Calculations at the PET-OMat-S level in UPET were used to locate the pressure at which PbSb2As2O9 (I4/mmm) attains a volume per atom of 15.21 Å³, to within 0.10 Å³. Runs can be carried out only at 0, 2.5, 5 and 10 GPa, with no intermediate settings.

The search starts at 0 GPa with a result of 15.54 Å³. It is known that pressure lowers the volume per atom. As the value reached so far is too high, the search moves to the side this points to, where 5 GPa gives 14.82 Å³. A straight line through the last two runs reaches the target at about 2.3 GPa. The nearest available setting is 2.5 GPa, which gives 15.18 Å³. This agrees with the target of 15.21 Å³ within the tolerance, and the search therefore ends here.